This search looks among 9 crystals that contain niobium for one whose c-axis Drude plasma energy is 10.5 eV within 0.2 eV, calculating candidates one by one with PBEsol in GPAW.

The Fermi velocity of each candidate is known from earlier calculations and is listed in the following table.

```
candidate  structure  mean Fermi velocity (×10⁵ m/s)
Nb2C           P-3m1                            2.89
TaNbCN           R3m                            7.78
NbVBC            R3m                            3.68
NbAlCuAg        P4mm                            6.45
NbAl2         P6/mmm                            4.23
NbB2          P6/mmm                            8.34
NbAlCo2       P4/mmm                            3.81
NbC2          P6/mmm                            8.20
NbGa2         P6/mmm                            4.55
```

For crystals that contain niobium, earlier results indicate that the c-axis Drude plasma energy is mostly higher where the Fermi velocity is higher, and the search made use of this.

Starting with Nb2C, the calculated c-axis Drude plasma energy is 3.3 eV. To raise the result, we choose a crystal with a higher Fermi velocity, NbC2 at 8.20 ×10⁵ m/s, which gives 10.6 eV. That places it within the tolerance, and the search concludes after two runs.